To find the biaxial strain in the (0001) plane that brings the density of Co4Si3Ge (R3) to 7.34 g/cm³ within 0.01 g/cm³, a series of PBEsol calculations was run in GPAW. Calculations are, however, available only at 0, +1, +2 and +3 %, so the answer must be drawn from these settings alone.

The calculation at 0 % returns 7.43 g/cm³.

It is known that stretching a crystal usually lowers its density. As the result obtained so far is too high, the search moves accordingly to +2 %, where the value is 7.24 g/cm³.

Taking the last two results to lie on a straight line gives an estimate of about +0.9 %, and the run is made at the nearest available setting, +1 %. It gives 7.34 g/cm³.

With the target met to within the tolerance, nothing further is required.